Which of 12 crystals that contain palladium has a density of 7.917 g/cm³, within 0.200 g/cm³? I calculate the density with PET-OMat-S in UPET, one candidate at a time. The mean atomic mass of each candidate is already known and listed below.

```
candidate     structure  mean atomic mass (u)
Mg4ZnPd            C2/m                    45
LaPd3        Cu3Au type                   115
Pd3PtRu2Si3        Amm2                    89
Pd2PtRuSi4           Pm                    78
NiPd5             P-3m1                    98
Co2Pd5Pt         P4/mmm                   106
PdSiGe            I-4m2                    69
HgPdPtTe3          C2/m                   147
MnFe2Ni8Pd         P4mm                    62
InNiCuPd          F-43m                    86
CuAuPdSn           P3m1                   121
Pd2SiGe          Pmc2_1                    78
```

Earlier results for crystals that contain palladium show that those with a higher mean atomic mass mostly have a higher density. I use this to choose the next candidate.

I begin the search with Co2Pd5Pt and obtain 12.160 g/cm³. The result is above the target. I therefore choose Mg4ZnPd, with a lower mean atomic mass of 45 u, and get 3.994 g/cm³. I need a higher value, so I go to a crystal with a higher mean atomic mass. For NiPd5, with 98 u, I get 11.159 g/cm³. This is too high, so I take a crystal with a lower mean atomic mass next: MnFe2Ni8Pd, whose mean atomic mass is 62 u. It gives 8.929 g/cm³. After four runs, I have not found the crystal I am looking for. The results so far and the rule that guided the search put its mean atomic mass between 45 u and 62 u, but none of the candidates I have not yet tried falls in that range. The closest result was for MnFe2Ni8Pd, at 8.929 g/cm³.